**Volume per atom of GeSnTeSe (Pmc2_1) as a function of biaxial strain in the (100) plane**

We look for the biaxial strain in the (100) plane that brings the volume per atom of GeSnTeSe (Pmc2_1) to 27.9 Å³ (tolerance 0.1 Å³), calculating with r2SCAN+rVV10 in VASP 6.6.1. The calculations can be run at -2, -1, 0, +1 and +2 % and at no other settings.

At +1 %, the calculation gives 28.3 Å³. So far the result is too high. It is known that stretching a crystal usually gives it more volume, so -1 % is the next setting to try. It gives 27.5 Å³. A straight line through the last two runs reaches the target at about 0.0 %. The nearest available setting is 0 %, which gives 27.9 Å³. The result lies within the tolerance, and the search ends after three runs.

All runs from this page are collected below in the order they were carried out.

```
strain (%)  volume per atom (Å³)
1                           28.3
-1                          27.5
0                           27.9
```